# Strain along [0001] under uniaxial stress as a control on the density of CuSe (P6_3/mmc)

This search targets a density of 5.80 g/cm³, within 0.01 g/cm³, for CuSe (P6_3/mmc). The variable is the strain along [0001] under uniaxial stress, and PET-OMat-S calculations in UPET supply each value. Runs are available at 0, +0.8, +1.6 and +2.4 % and at no other settings.

At +0.8 %, the first calculation yields 5.77 g/cm³. The value so far is too low. Since stretching a crystal usually lowers its density, the search moves to 0 %, which gives 5.80 g/cm³. With this result inside the tolerance, the search concludes.